## Looking among crystals that contain magnesium for a given band gap

Target: a band gap of 3.84 eV (tolerance 0.20 eV) among 15 crystals that contain magnesium. I run PBE0@PBE in GPAW on one candidate after another. Before these calculations I had relaxed all crystal structures with PBE. The mean atomic mass of each candidate, known before the search:

```
candidate,mean atomic mass (u)
MgAlInO4 (R3m),32.87
Mg2HfGeO6 (R3),39.57
Mg3CdO4 (R-3m),31.17
MgZnO2 (P-4m2),30.42
Mg3CdS4 (P3m1),39.20
KLaMgMoO6 (F-43m),39.43
Mg2WMoH4O10 (P1),27.36
Mg2SO (P4/mmm),24.17
CaMgTe4 (P2_1/c),95.80
MgMoH2O5 (P-1),22.47
CaMg2Bi2 (P-3m1),101.33
CaMg2As2 (P-3m1),47.71
MgSnSeS (R3m),63.51
Mg4Se3S (Pm-3m),45.77
MgTe (wurtzite),75.95
```

I go by a trend from earlier results for crystals that contain magnesium: the ones with a higher mean atomic mass mostly have a smaller band gap. I begin with Mg2WMoH4O10 and get 6.73 eV. The result is too high. Next is MgTe, with a mean atomic mass of 75.95 u, which is higher. It gives 3.82 eV. This is the crystal I was looking for, and the search ends after two runs.